The aim was to find which of 10 crystals of space group R-3 had a Young's modulus of 160.63 GPa, within 4.00 GPa. The Young's modulus was calculated for one candidate at a time with SevenNet-0 in SevenNet 0.13.0.

For each candidate the volume per atom was known from earlier calculations, as listed in the following table.

```
candidate,volume per atom (Å³)
LuGaO3,11.8
InFeO3,11.9
La3LuO6,17.3
SiPbB2O6,10.7
SnPb6Te7,35.1
Na2NbSbO6,12.2
ZrZnO3,12.1
GePbB2O6,11.4
SnPbB2O6,12.5
La2TiPbO6,15.4
```

For crystals of space group R-3, a larger volume per atom had mostly gone with a lower Young's modulus in earlier results, and this was used to decide which candidate to try. First, LuGaO3 was calculated: 169.19 GPa. Since the value exceeded the target, SnPbB2O6, with its larger volume per atom of 12.5 Å³, was taken next, giving 106.61 GPa. This was too low, so a crystal with a smaller volume per atom came next: InFeO3, whose volume per atom was 11.9 Å³. It gave 162.66 GPa. Its result matched 160.63 GPa within the tolerance, which made it the crystal looked for.